Which thickness of a film with (10-10) faces gives CdTe (wurtzite) the minimum direct gap I wanted

To find the thickness of a film with (10-10) faces that brings the minimum direct gap of CdTe (wurtzite) to 1.67 eV (within 0.03 eV), I ran a series of r2SCAN+D4 calculations in VASP 6.6.1. All geometries had been relaxed with r2SCAN before I ran these calculations. The only settings I can do runs at are 4, 7.9, 11.9 and 15.9 Å.

First I tried 7.9 Å. That gives 1.80 eV. The value is above the target, and with a single point I can't tell the direction, so I tried 15.9 Å next, which gives 1.55 eV. Since 7.9 Å and 15.9 Å bracket the target, the next run was at 11.9 Å, between the two. That gives 1.66 eV. That meets the target within the tolerance, after three runs.